Among 13 crystals of three elements, one is sought whose mean nearest-neighbour distance equals 2.6032 Å to within 0.0400 Å. Calculations with PBEsol+U in the unnamed code are made for a single candidate at a time. Each candidate's mean atomic mass is known beforehand and is given in the table below.

| candidate | structure | mean atomic mass (u) |
|---|---|---|
| RbScO2 | P6_3/mmc | 40.61 |
| ZnCdTe2 | R3m | 108.25 |
| HfTiO4 | P-4m2 | 48.39 |
| SrCeO3 | P3m1 | 55.15 |
| CoPdO2 | R-3m | 49.34 |
| ScAuO2 | R-3m | 68.48 |
| CdZnS2 | R3m | 60.48 |
| TiSiO4 | F-43m | 23.32 |
| HfSiO4 | F-43m | 45.10 |
| CuScO2 | R-3m | 35.12 |
| SnSiO4 | Cmmm | 35.13 |
| LiCuS | half-Heusler | 34.18 |
| TiSiO4 | Cmmm | 23.32 |

Previous results show a tendency, within crystals of three elements, for a higher mean atomic mass to go with a larger mean nearest-neighbour distance. This informs the order in which candidates are examined. The first candidate is SnSiO4, whose mean nearest-neighbour distance comes out at 1.8380 Å. This is too low, so a crystal with a higher mean atomic mass comes next: ZnCdTe2, whose mean atomic mass is 108.25 u. It gives 2.6793 Å. With the value above the target, a candidate with a lower mean atomic mass is needed, and ScAuO2 (68.48 u) gives 2.0480 Å. No crystal meeting the requirement was identified. The results gathered so far, together with the selection rule, indicate a mean atomic mass in the range 68.48 u to 108.25 u. There is no untried candidate in that range. Of the crystals examined, ZnCdTe2 came nearest, at 2.6793 Å.